This search covers 12 crystals of space group Cmcm. It looks for a minimum direct gap of 7.573 eV, within 0.100 eV. Each run is a PBEsol calculation in the unnamed code for a single candidate.

Earlier calculations give the formation energy for every candidate. The table lists them.

| candidate | formation energy (eV/atom) |
|---|---|
| RbBF4 | -3.045 |
| NaY2CuS4 | -1.683 |
| Cs2PbS3 | -0.752 |
| ThCuAgS3 | -1.009 |
| CaNiO2 | -1.896 |
| Li2CrO4 | -2.045 |
| BaInIO2 | -1.903 |
| BaMgSO | -2.268 |
| ThRbCuS3 | -1.507 |
| KAuS | -0.733 |
| KAg2I3 | -0.769 |
| CaSeO4 | -1.726 |

Among crystals of space group Cmcm, a higher formation energy mostly goes with a smaller minimum direct gap. Earlier results show this. The search uses it as a guide.

The search starts with CaSeO4. The calculated minimum direct gap is 4.180 eV.

The value lies below the target. So the next candidate should have a lower formation energy. RbBF4 is chosen, at -3.045 eV/atom. Its result is 7.641 eV.

This crystal matches the target of 7.573 eV. The search is complete after two runs.